Question: which of these 12 crystals of space group Pm reaches a band gap of 2.28 eV, within 0.10 eV? I answer it by calculating candidates one by one with r2SCAN in the unnamed code. Here is the volume per atom of each candidate as known from earlier calculations.

```
candidate  volume per atom (Å³)
Al                         16.0
Ge5CN8                     11.3
Ga3AlN4                    11.1
SiC5N8                      6.8
GeC2N4                      7.9
La3AlN4                    18.6
Ga4As3P                    22.1
Ge2SiN4                    11.7
ZrC                        13.6
La3GaN4                    19.0
Y3AlN4                     15.7
GaAl3N4                    10.7
```

In earlier results for crystals of space group Pm, the band gap is mostly smaller when the volume per atom is larger. This tells me which candidate to try.

I start with Ge5CN8, whose band gap comes out as 1.50 eV.

The value is too low, so the next candidate is GeC2N4, with a smaller volume per atom of 7.9 Å³. It yields 2.25 eV.

This is the crystal I was looking for, found after two runs.